At which biaxial strain in the (001) plane does the band gap of HfTi2GeO8 (P2) reach 2.913 eV, within 0.020 eV? Calculations with PBEsol in VASP 6.6.1 answer this. Runs could be performed at -1.2, 0, +1.2 and +2.4 % and at no other settings.

To begin with, a run at +1.2 % gives 2.702 eV. This is too low, and one run does not show which way to go, so a second run is made at -1.2 %. It gives 2.921 eV. The result falls within the tolerance, which concluded the search.